We determine, through calculations with PET-MAD-S 1.6+D3(BJ) in UPET 0.3.1, the share of S replaced by O at which the mean nearest-neighbour distance of W3MoS8 (Imm2) equals 2.13 Å within 0.02 Å. Runs were possible at 0, 25, 50, 75 and 100 % and at no other settings, which limits the question to these points.

The first run, at 25 %, gives 2.23 Å.

This is too high, and a single run does not show which way to go, so a second run is made at 75 %. It gives 2.09 Å.

Drawing a straight line through the last two results places the target near 61 %. The run at 50 %, the nearest possible setting, gives 2.14 Å.

The result falls within the tolerance, which ends the search after three runs.